**Films with (0001) faces: search for a set work function**

This search looked for a crystal among 11 films with (0001) faces whose work function came to 4.192 eV within 0.060 eV, calculating each candidate in turn with PBE in VASP.

The following table gives the mean nearest-neighbour distance of the candidates, as found in earlier calculations.

```
candidate        crystal structure                     film  mean nearest-neighbour distance (Å)
Mg3Au(0001)               P6_3/mmc                   17.2 Å                                2.765
TbY2(0001)                       –    9 Å, Y at the surface                                3.518
Re(0001)                  P6_3/mmc                   15.7 Å                                2.692
Ag(0001)                       hcp                   14.5 Å                                2.923
Zr(0001)                       hcp                    7.8 Å                                3.112
Co(0001)                       hcp                   18.1 Å                                2.446
AlCo2Si2(0001)               P-3m1                    9.3 Å                                2.318
Ti3Sn(0001)               P6_3/mmc                    7.1 Å                                2.869
Hf5Sn6Pb4(0001)                  –  13 Å, Pb at the surface                                2.970
Rh3W(0001)                P6_3/mmc                    8.8 Å                                2.599
LiHg3(0001)               P6_3/mmc                    4.8 Å                                3.010
```

Since earlier results for films with (0001) faces had mostly paired a larger mean nearest-neighbour distance with a smaller work function, this relation was used to pick the next candidate. The first candidate, TbY2(0001), gave a work function of 3.463 eV. A result that low called for a smaller mean nearest-neighbour distance. The next candidate, Zr(0001), with a mean nearest-neighbour distance of 3.112 Å, gave 4.206 eV. This crystal met the tolerance, and the search stopped after two runs.